## Searching crystals of space group P6/mmm for a target elastic constant C11

The question is which of 13 crystals of space group P6/mmm has an elastic constant C11 of 130 GPa, within 20 GPa. We calculate the elastic constant C11 one candidate at a time with PET-OMAD-S in UPET. The mean nearest-neighbour distance for each candidate is already known from earlier calculations:

\begin{tabular}{lr}
\hline
candidate & mean nearest-neighbour distance (Å) \\
\hline
LaH2Cl & 2.463 \\
BaSi2 & 2.734 \\
LaMg3Si2 & 2.844 \\
AuC6 & 1.658 \\
SrSi2 & 2.676 \\
YZn5 & 2.629 \\
CaSi2 & 2.610 \\
Hf3AlB8 & 2.008 \\
AlB2 & 1.946 \\
YH2Cl & 2.298 \\
Na2Tl & 3.157 \\
NbB2 & 2.002 \\
InAg & 2.858 \\
\hline
\end{tabular}

Earlier work on crystals of space group P6/mmm gives a useful rule of thumb: larger mean nearest-neighbour distance, mostly lower elastic constant C11. That is what steers the next pick. The first candidate is Hf3AlB8, and its elastic constant C11 comes out at 523 GPa. Above target, so on to LaMg3Si2, where the mean nearest-neighbour distance is larger (2.844 Å). It gives 75 GPa. A linear estimate from the last two points lands at about 2.741 Å for mean nearest-neighbour distance. The closest remaining candidate is BaSi2 (2.734 Å), which gives 64 GPa. Against the rule of thumb, BaSi2 ends up further from the target. Mean nearest-neighbour distance is only part of the picture, so the search goes on. We fell short, so the next pick has a smaller mean nearest-neighbour distance. That is CaSi2, with 2.610 Å, giving 97 GPa. From the last two runs, a linear estimate suggests a mean nearest-neighbour distance near 2.486 Å. LaH2Cl is closest among the rest at 2.463 Å, and it comes out at 79 GPa. The result for LaH2Cl goes the opposite way from what the rule of thumb suggests. Clearly more than mean nearest-neighbour distance is at play here. We keep going. We fell short, so the next pick has a smaller mean nearest-neighbour distance. That is YH2Cl, with 2.298 Å, giving 127 GPa. This crystal fits the requirement, which wraps up the search after six runs.